# Search over the pressure for a target volume per atom of TiAlBi2O6 (P4/mmm)

For TiAlBi2O6 (P4/mmm), the pressure giving a volume per atom of 11.38 Å³ (within 0.02 Å³) is determined by a series of PET-OMAD-S runs in UPET 0.3.1. Calculations are available for 0, 1.5, 3 and 6 GPa only.

At 6 GPa, the first run yields 11.04 Å³.

So far the value is too low. 3 GPa is tried next, since pressure lowers the volume per atom. It gives 11.21 Å³.

From the last two runs, a straight line suggests about 0.0 GPa. The closest setting available is 0 GPa, which yields 11.38 Å³.

This result lies within the tolerance, so no further runs are made.